Screening of crystals of three elements for a given transverse speed of sound

This section searches 9 crystals of three elements for a transverse speed of sound of 1.4 km/s ± 0.1 km/s. Calculations use PBEsol in GPAW 26.7.0, one candidate at a time. The candidates and their known mean atomic mass:

| candidate | structure | mean atomic mass (u) |
|---|---|---|
| MnNi6Sn | Fm-3m | 65.7 |
| TiGeO4 | Cmmm | 30.7 |
| Al4As3P | P3m1 | 45.5 |
| Ge2SnS3 | P3m1 | 60.0 |
| ZrGeC2 | P3m1 | 47.0 |
| MgSiO3 | R3c | 20.1 |
| KYS2 | R-3m | 48.0 |
| Fe3SnC | Pm-3m | 59.7 |
| KTlCl2 | P-3m1 | 78.6 |

Earlier results for crystals of three elements show that those with a higher mean atomic mass mostly have a lower transverse speed of sound. This guides the choice of candidates.

For MnNi6Sn, the first candidate, the calculation gives 3.1 km/s. Above target. A candidate with a higher mean atomic mass is taken: KTlCl2, mean atomic mass = 78.6 u, giving 1.4 km/s. This crystal fits the search, which ends after two runs.